Finding the pressure that gives SiC (P6_3/mmc) a chosen lattice parameter c

The lattice parameter c of SiC (P6_3/mmc) should come to 6.449 Å, within 0.040 Å. The question is which pressure achieves this. Runs with rev-vdW-DF2 in VASP are used to find out. Settings are fixed in advance. They are 0, 2, 4 and 8 GPa, and runs are possible at these only.

The first run is at 2 GPa. It gives 6.654 Å. The value so far is too high. It is known that pressure usually shortens the lattice parameters. The next setting is therefore 4 GPa. It gives 6.433 Å. This lies within the tolerance. The search took two runs. Interpolation between the runs puts exactly 6.449 Å at about 3.86 GPa.